Screening of films that contain antimony for a target ionisation energy

Which of 10 films that contain antimony has an ionisation energy of 3.977 eV, to within 0.030 eV, is determined by calculating one candidate after another with LDA in CP2K. All calculations were performed on structures previously relaxed with PBEsol.

The following table lists the band gap of the candidates as determined in earlier calculations.

| candidate | crystal structure | film | band gap (eV) |
|---|---|---|---|
| AlIn4Sb2P3(11-20) | R3m | 4.3 Å | 1.6 |
| Al2Ga3Sb3As2(010) | Cm | 8.4 Å | 0.8 |
| CaAgSb(010) | Pnma | 9.1 Å | 0.3 |
| Sb4Te3Se3(010) | C2/m | 8.3 Å | 0.8 |
| AlGa2SbAs2(100) | Pmn2_1 | 8.2 Å | 0.9 |
| AlBSbN(11-20) | R3m | 6.8 Å | 0.3 |
| Al2Ga2SbP2Cl3(100) | – | 10 Å, Sb at the surface | 1.2 |
| Al4InSb5(11-20) | R3m | 8.8 Å | 0.7 |
| Si4SbN3O2(110) | – | 9 Å, Sb at the surface | 0.6 |
| Al4Sb3As(010) | Cm | 8.6 Å | 0.8 |

Among films that contain antimony, earlier results indicate that the ionisation energy is mostly higher where the band gap is larger. This trend was used in selecting candidates.

A first calculation is performed for Sb4Te3Se3(010) and yields an ionisation energy of 5.067 eV. A crystal with a smaller band gap is required because the result lies above the target. CaAgSb(010), with a band gap of 0.3 eV, is calculated next and gives 3.974 eV. This crystal is thus the one sought, and no further candidates were calculated. In total, two runs were made.